Finding the biaxial strain in the (001) plane that gives Cs3CoBr5 (I4/mcm) a chosen volume per atom

In this part I wanted to find out at which biaxial strain in the (001) plane the volume per atom of Cs3CoBr5 (I4/mcm) reaches 42.00 Å³, within 0.09 Å³. To answer this I ran calculations with PBE in Quantum ESPRESSO. Runs were possible only at -2, -1, 0, +1 and +2 %, so I had to choose from these values.

I began with a run at 0 %, which gave 41.58 Å³. The value so far was too low. Since stretching a crystal usually gives it more volume, I moved to +2 %, which gave 42.44 Å³.

A linear estimate from the last two runs put the target at about +1.0 %. I could not use that value exactly, so I ran +1 % instead and obtained 42.00 Å³. The result is within the tolerance, which ended the search after three runs.